## Finding the biaxial strain in its plane that gives WMoO6 (single layer) a chosen film height

This section looks for the biaxial strain in its plane at which WMoO6 (single layer) has a film height of 6.14 Å. A deviation of 0.02 Å is allowed. The calculations use PBE in GPAW. The calculations can only be done at 0, +1.5, +3 and +4.5 %.

I started at 0 %. This gives 6.41 Å. A value above the target at the end of the range leaves only one direction open. The run with +3 % comes next and gives 6.19 Å. The last change helped, but the target is still not met. The next setting, +4.5 %, goes further in the same direction. It gives 6.10 Å. The settings +3 % and +4.5 % are neighbours. The target of 6.14 Å lies between their results. Neither result is within the tolerance. The closest one is +4.5 %, with 6.10 Å. A straight line between the two results reaches the target at about +3.8 %.